### Search over strain along [010] under uniaxial stress for a given transverse strain of FeNi (C2/m)

Which strain along [010] under uniaxial stress brings the transverse strain of FeNi (C2/m) to -0.44 %, within 0.08 %? Calculations with PBE, done in the unnamed code, settle this. The choice of setting is limited to -3, -1.5, +1.5 and +3 %.

At -3 %, the first run gives 0.79 %. The value so far is too high. Since a crystal that is stretched in one direction usually shrinks across it, the next setting is -1.5 %. It gives 0.41 %. A linear estimate from the last two runs gives about +1.9 %. The run is made at +1.5 %, the nearest setting. Result: -0.42 %. This is close enough. The search stops.